### Screening crystals of space group Cm for a specified electronic permittivity

Among 14 crystals of space group Cm, an electronic permittivity of 9.889 (tolerance 0.200) is sought. Each candidate is calculated in turn with r2SCAN using the unnamed plane-wave code.

Previously calculated band gap for each candidate:

| candidate | band gap (eV) |
|---|---|
| MgCdS2 | 2.6 |
| Mg2ZnHgTe3S | 1.5 |
| Lu3YO6 | 4.7 |
| CuAg2Se3C3N3 | 2.0 |
| MgCdTe2 | 2.0 |
| AlGa3Te2S4 | 2.4 |
| CaMg5Se6 | 3.3 |
| Zn3CdSeS3 | 2.1 |
| BaSr3CaO5 | 3.1 |
| Al3GaHg2Se4 | 1.7 |
| GaBP2 | 1.2 |
| Al2GaInAsP3 | 1.5 |
| CaMg2ZnCd2O6 | 1.8 |
| Ga4AsP3 | 1.8 |

Among crystals of space group Cm, a larger band gap mostly goes with a lower electronic permittivity, according to earlier results. The search uses this.

1. For Mg2ZnHgTe3S, the first candidate, the electronic permittivity comes out as 6.738.
2. Too low. The next choice is GaBP2, whose band gap is smaller at 1.2 eV. It yields 9.725.

This is the crystal that was looked for, after two runs.